Choice of a crystal among crystals of space group I4/mmm by lattice parameter a

The task is to find, among 10 crystals of space group I4/mmm, one with a lattice parameter a of 5.10 Å within 0.04 Å. Candidates are calculated one by one with PBE+D4 in VASP. The mean atomic mass of the candidates, known in advance, is listed below.

```
candidate  mean atomic mass (u)
Ca                           40
Ba2CaN2                      69
BaAg2Se2                    102
KLaBi                       129
Sr2Bi                       128
Ba2ZnN2                      74
Ba2BeN2                      62
In                          115
BaLaBi                      162
Ca2Bi                        96
```

Earlier results for crystals of space group I4/mmm show that those with a higher mean atomic mass mostly have a larger lattice parameter a. This guides the choice among the candidates.

Starting with In, the result is 3.39 Å. To raise the result, a crystal with a higher mean atomic mass is taken: KLaBi (129 u). Its result is 5.10 Å. This is the crystal that was looked for, and the search stops here.